A search through crystals of space group P-4m2 for a wanted value of volume per atom

Among 14 crystals of space group P-4m2, one with a volume per atom of 30.5 Å³, within 0.8 Å³, is to be found. Candidates are calculated one by one with PBEsol in VASP.

We already know the mean atomic mass of all candidates:

```
candidate   mean atomic mass (u)
GaTlBi2                   173.02
AlIn3Sb4                  107.31
ZrHfSiGeS2                 72.42
Nb6AlPt                    97.44
Ti3NbO8                    30.37
Mn3FeNi3Pt                 73.98
BSbP2                      48.63
FeCo3Cu3Mo                 64.90
Al2Ga2As3P                 56.14
YNbSe4                     82.95
Cd2TeSe                   107.85
GeSn2Pb4C                 143.86
Mg2Ag2BiSb                 99.18
KVCuN2                     36.32
```

Among crystals of space group P-4m2, a higher mean atomic mass mostly goes with a larger volume per atom, according to earlier results. This helps us choose the next candidate.

We start with ZrHfSiGeS2. The calculation gives 16.7 Å³. Since the value is too low, we look for a higher mean atomic mass. GeSn2Pb4C, at 143.86 u, gives 31.0 Å³. The result fits the target of 30.5 Å³, so this is the crystal we wanted. In all, the search took two runs.